## Matching a desired ionisation energy across films with (100) faces

Which of 11 films with (100) faces has an ionisation energy of 7.51 eV, within 0.10 eV? The ionisation energy is determined for one candidate at a time with GPAW 26.7.0 using SCAN. The geometries entering these calculations stem from an earlier relaxation with PBE. For each of the candidates, the band gap has already been calculated in earlier work, and these values are collected in the table below.

```
candidate       crystal structure                    film  band gap (eV)
Ga2O3(100)                   C2/m                  18.2 Å           2.50
Al2Ga3As5(100)               Imm2                   4.1 Å           1.97
GaInN2(100)                Pmn2_1                  10.2 Å           1.02
Ga2InAsP2(100)                  –  8 Å, As at the surface           1.48
Si3Ge2Sn(100)                Imm2         4.1 Å, H-capped           1.76
Ga2AsP(100)                  C2/m                  13.1 Å           0.34
TiO2(100)                    C2/m                  11.7 Å           3.23
GaAlP2(100)                 P-4m2                  17.5 Å           1.42
GeSn(100)                    Pmm2        11.0 Å, H-capped           0.34
AlGa4P5(100)                 Imm2                   7.8 Å           1.62
LiAgF2(100)                Pmn2_1                   9.4 Å           1.46
```

Earlier results for films with (100) faces point to a common trend: where the band gap is larger, the ionisation energy is mostly higher as well. This relation guided the choice of candidates.

The first candidate is GaInN2(100), whose ionisation energy comes out as 5.71 eV. Because the last value is too low, Ga2O3(100) is chosen next for its larger band gap of 2.50 eV, yielding 7.44 eV. As this result meets the target within the tolerance, this crystal is the one being looked for, and the search was complete after two runs.